Among 13 crystals that contain magnesium, we seek one whose band gap equals 0.88 eV within 0.20 eV. The band gap is computed with GLLB-SC in GPAW 26.7.0, for a single candidate per run. All structures come from a preceding relaxation carried out with r2SCAN.

Before the search, the mean atomic mass of each candidate is available. The values are these:

| candidate | mean atomic mass (u) |
|---|---|
| Mg2TeSe (I-42d) | 63.8 |
| Mg2Cd3Hg3Te8 (P222) | 125.5 |
| MgGeO3 (Cm) | 29.0 |
| MgCdHg2Se4 (Pmm2) | 106.7 |
| Mg2Cd4Se3S3 (P3m1) | 69.3 |
| Mg2SeS (I-42d) | 39.9 |
| CsMgBr3 (P6_3/mmc) | 79.4 |
| MgCd2HgS4 (P3m1) | 72.2 |
| MgSnPbS3 (P3m1) | 74.4 |
| MgZn3Se4 (P3m1) | 67.0 |
| MgCdSe2 (R-3m) | 73.7 |
| MgS (rock salt) | 28.2 |
| MgZnSiGeN4 (P1) | 30.8 |

The choice is guided by earlier results for crystals that contain magnesium. In those, crystals with a higher mean atomic mass mostly show a smaller band gap.

We begin with MgGeO3. Result: 2.40 eV. Too high. The next candidate should have a higher mean atomic mass, so we take Mg2SeS, whose mean atomic mass is 39.9 u. Result: 5.55 eV. Contrary to the rule of thumb, Mg2SeS took us further from the target. The mean atomic mass evidently does not decide everything, and the search goes on. Since we are above the target, we move to a higher mean atomic mass. MgCdHg2Se4, at 106.7 u, gives 0.89 eV. Hence this crystal is the one we set out to find, and the search ends.